This brief records a search for the share of Na replaced by Li that brings the mean nearest-neighbour distance of NaI (rock salt) to 3.08 Å, to within 0.01 Å, using r2SCAN as implemented in VASP 6.6.1. Only the settings 0, 25, 75 and 100 % are accessible to the calculations.

Starting at 100 %, the value obtained is 3.00 Å.

An extreme setting was used for the first run, and the resulting value fell short of the target. The remaining settings all lie on one side of it. Of these, 25 % came next and gave 3.18 Å.

A linear estimate from the last two results places the target near 67 %. At 75 %, the closest setting available, the value is 3.07 Å.

The value is sufficiently close to the target of 3.08 Å, and the search is complete after three runs.